The share of Lu replaced by Sc is sought at which Lu3TaO7 (C222_1) has a band gap of 3.329 eV, to within 0.006 eV. The band gap is calculated with WC using SIESTA 5.4.2. The calculations used structures previously relaxed with PBEsol. Runs can be performed at 0, 33.3, 66.7, 83.3 and 100 %, and at no other setting.

A first calculation at 33.3 % gives 3.282 eV. Too low so far. The direction cannot be inferred from a single run, so the next run is at 0 %, with a result of 3.235 eV. A linear estimate based on the last two runs points to about 67 %, and the nearest available setting, 66.7 %, yields 3.325 eV. This lies within the tolerance of the target value, and the search ends here.